# Screening crystals that contain strontium for a given mean nearest-neighbour distance

Which of 11 crystals that contain strontium has a mean nearest-neighbour distance of 2.09 Å, within 0.04 Å? The mean nearest-neighbour distance is calculated with PET-OMat-S in UPET 0.3.1, one candidate at a time. For each candidate, the mean atomic mass is known in advance. The table lists it.

| candidate | structure | mean atomic mass (u) |
|---|---|---|
| Sr4TeSe3 | Pm-3m | 89.37 |
| Sr3Zr3Co2Ni2 | Cm | 77.18 |
| Sr2CrO4 | I4/mmm | 41.60 |
| NaSrInHg | P4/nmm | 106.50 |
| SrMoO3 | cubic perovskite | 46.31 |
| SrZrO3 | Pnma | 45.37 |
| SrSnO3 | I4/mcm | 50.87 |
| SrAlGa3 | I-4m2 | 64.75 |
| Sr2MoO4 | I4/mmm | 47.88 |
| SrGaCu2 | R-3m | 71.11 |
| SrAl2Ag | P4/mmm | 62.36 |

Among crystals that contain strontium, a higher mean atomic mass has mostly gone with a larger mean nearest-neighbour distance in earlier results. The search uses this as a guide. Run 1: NaSrInHg, with a mean nearest-neighbour distance of 3.38 Å. Since the value is above the target, the search moves to a lower mean atomic mass. Sr2MoO4, at 47.88 u, yields 2.15 Å. Fitting a straight line to the last two points places the target near a mean atomic mass of 45.02 u. SrZrO3, with 45.37 u, is nearest among those left and yields 2.20 Å. With SrZrO3, the value moved away from the target instead of toward it. The mean atomic mass is only a rough guide. The search proceeds. Since the value is above the target, the search moves to a lower mean atomic mass. Sr2CrO4, at 41.60 u, yields 2.11 Å. This crystal is the one sought, and the search stops after four runs.